We're searching for the pressure that gives Zn4Te2SeS (Amm2) a band gap of 1.901 eV, plus or minus 0.007 eV, by running HSE06@PBE in GPAW at several settings. The structures weren't relaxed again. They had been relaxed with PBEsol before. The set of possible runs is limited to 0, 2, 4 and 6 GPa.

So first we try 6 GPa. That gives 1.926 eV. So the opening run was at the edge of the range, and it gave too high a value. There is no room to go further out, which means every remaining candidate is on one side. We take 2 GPa next and get 1.853 eV. A straight line through the last two results hits the target at roughly 4.6 GPa. The nearest setting to that is 4 GPa, which gives 1.897 eV. This result is within the tolerance, which ends the search.